Finding the thickness of a film with (10-10) faces that gives AlAs (wurtzite) the wanted minimum direct gap

We seek the thickness of a film with (10-10) faces at which AlAs (wurtzite) attains a minimum direct gap of 2.486 eV to within 0.040 eV, determining it through HSE06 calculations in VASP 6.6.1. Structural relaxation preceded the calculations and was performed with LDA. Because runs can be performed only at 3.4, 6.9, 10.3 and 13.8 Å, the discussion that follows is confined to these settings.

Starting at 10.3 Å, one obtains 2.388 eV. The result falls short of the target, but one run alone does not reveal which way to move, so a further calculation at 3.4 Å follows and gives 3.343 eV. The target lies between the results at 3.4 Å and 10.3 Å, so the next run is made at 6.9 Å, in between, and gives 2.492 eV. The result is therefore close enough to the target, and the search concluded after three runs.